This section determines the strain along [100] under uniaxial stress that brings the volume per atom of BaMoO4 (I4_1/a) to 16.905 Å³, to within 0.010 Å³, using HSE06 as implemented in VASP. Calculations are available only at the settings -3, -1.5, 0, +1.5 and +3 %.

Starting at 0 %, the calculation produces 16.836 Å³.
The value so far is too low. Since stretching a crystal usually gives it more volume, the next run used +1.5 %, which gave 16.903 Å³.
This meets the target of 16.905 Å³ within the tolerance, and the search concludes after two runs.